**Locating a specified minimum direct gap among crystals of three elements**

Target: a minimum direct gap of 2.4 eV, within 0.2 eV, among 12 crystals of three elements. Each candidate is calculated with PBEsol+D3(BJ) in PySCF, one after the other. The crystal structures were relaxed beforehand with a different method, PBEsol. Already known for every candidate is the mean atomic mass, listed here:

| candidate | structure | mean atomic mass (u) |
|---|---|---|
| AlGa2Sb3 | P3m1 | 88.6 |
| BaLiF3 | cubic perovskite | 40.3 |
| AlGa2P3 | I-4m2 | 43.2 |
| CaZn2P2 | P-3m1 | 46.6 |
| GaAlAs2 | P3m1 | 61.6 |
| Si3PbC4 | P3m1 | 42.4 |
| GaAlN2 | P3m1 | 31.2 |
| CsPbBr3 | cubic perovskite | 116.0 |
| Cs2PbCl6 | Fm-3m | 76.2 |
| GaAlP2 | P3m1 | 39.7 |
| Si3GeC4 | P3m1 | 25.6 |
| BaNaF3 | cubic perovskite | 43.5 |

Among crystals of three elements, a higher mean atomic mass mostly goes with a smaller minimum direct gap, according to earlier results. This guides the choice of candidates. The first run, for Si3GeC4, yields a minimum direct gap of 3.1 eV. Since the value is above the target, a crystal with a higher mean atomic mass is chosen next. This is GaAlN2, at 31.2 u, and it gives 2.8 eV. The linear estimate from the last two results is a mean atomic mass of about 38.7 u. The closest remaining candidate is GaAlP2, with 39.7 u. It gives 1.5 eV. The search ends without a match. Based on the results so far and the rule that guided the search, the wanted crystal should have a mean atomic mass between 31.2 u and 39.7 u, but none of the untried candidates falls in this range. The closest result came from GaAlN2, with 2.8 eV.